**Adjusting biaxial strain in the (0001) plane to bring ZnCdSeS (P3m1) to a target mean nearest-neighbour distance**

Question: at which biaxial strain in the (0001) plane does the mean nearest-neighbour distance of ZnCdSeS (P3m1) reach 2.4595 Å, within 0.0009 Å? I answer it with Stillinger-Weber calculations in LAMMPS. Runs are possible at -0.75, 0, +0.75 and +1.5 % only, so I have to work with those points.

I start at 0 %, which gives 2.4535 Å.

The last result is too low, and stretching a crystal usually moves its atoms apart. I therefore chose +0.75 % as the next setting. Result: 2.4595 Å. This is close enough to 2.4595 Å, and the search ends.